Target: a minimum direct gap of 0.5 eV (tolerance 0.1 eV) among 8 films with (010) faces. I run PBEsol in GPAW on one candidate after another.

Table of mean nearest-neighbour distance for the candidates, taken from earlier calculations:

```
candidate        crystal structure                     film  mean nearest-neighbour distance (Å)
Ga4TeSe5(010)                    –  12 Å, Te at the surface                                2.401
NaBS2(010)                  P2_1/c                    8.2 Å                                1.989
Zn2CdHgS4(010)                  Cm                    9.9 Å                                2.340
AgBi2S3Br(010)              P2_1/m                    8.0 Å                                2.555
ZnCd2Te2Se(010)               Imm2                    6.6 Å                                2.616
In3Sb2As(010)                 Imm2                   13.5 Å                                2.694
InTe(010)                     C2/m                    4.5 Å                                2.829
Cd2SbAs(010)                     –   8 Å, Sb at the surface                                2.624
```

My choice follows earlier results for films with (010) faces, in which a larger mean nearest-neighbour distance mostly came with a smaller minimum direct gap.

First candidate: NaBS2(010). Its minimum direct gap comes out as 2.1 eV.

The result is too high. Next is In3Sb2As(010), with a mean nearest-neighbour distance of 2.694 Å, which is larger. It gives 0.3 eV.

Linear estimate: a mean nearest-neighbour distance of about 2.616 Å. Among the remaining crystals ZnCd2Te2Se(010) comes closest at 2.616 Å. It gives 1.2 eV.

The linear estimate from the last two results is a mean nearest-neighbour distance of roughly 2.677 Å. The closest remaining candidate is Cd2SbAs(010), at 2.624 Å. Result: 0.8 eV.

Stopping the search. The rule I followed, together with the results so far, points to a mean nearest-neighbour distance between 2.624 Å and 2.694 Å for the crystal I am after. I have no untried candidate in that window. Of everything I computed, In3Sb2As(010) came closest, at 0.3 eV.